Finding the strain along [0001] under uniaxial stress that gives ScAl2BiO6 (R3) a wanted static permittivity

This section searches for the strain along [0001] under uniaxial stress that brings the static permittivity of ScAl2BiO6 (R3) to 27.89, within 0.08. All runs use PBE in VASP. The calculations are possible at -1.6, -0.8, 0, +0.8 and +1.6 % and at no other setting.

The search starts at 0 %, where the result is 28.68. We are above the target but cannot yet tell which way to go, so we run at +0.8 % as well. This gives 28.23. We fit a straight line to the last two runs and find the target at roughly +1.40 %. Running at +1.6 %, the nearest available setting, gives 27.95. This lies within the tolerance of the target, so the search ends after three runs.